## Finding the isotropic strain that gives BN (zinc blende) its wanted energy above the undeformed crystal

At which isotropic strain does the energy above the undeformed crystal of BN (zinc blende) reach 7.2 meV/atom, within 2.0 meV/atom? Calculations with r2SCAN in the unnamed plane-wave code answer this. Only the settings +0.5, +1, +1.5, +2, +2.5 and +3 % are available for a run, and the search stays within them.

At +0.5 %, the first calculation yields 1.6 meV/atom. The current result is too low. Since the energy rises as the crystal is deformed further, the next run moves to +1 %, which gives 6.3 meV/atom. With this value inside the tolerance, no further run is needed.